We want the biaxial strain in the (001) plane at which the Fermi velocity of TiFe (CsCl type) reaches 4.091 ×10⁵ m/s, within 0.060 ×10⁵ m/s, and we find it with PBEsol calculations in the unnamed code. We can only run calculations at 0, +1.2, +2.4 and +3.6 %, so those are the settings we have to work with.

We start at 0 % and get 4.695 ×10⁵ m/s. Starting at an end of the range, we get a value that is too high. That leaves one direction to search in. +2.4 % comes next and gives 4.217 ×10⁵ m/s.

We're heading the right way and need to go further, so we run +3.6 % and get 3.897 ×10⁵ m/s. Here the search runs out of settings. 4.091 ×10⁵ m/s sits between what +2.4 % and +3.6 % give, and those two are neighbours, but each falls outside the tolerance. The best we have is +2.4 % at 4.217 ×10⁵ m/s. A straight line between their results crosses 4.091 ×10⁵ m/s near +2.9 %.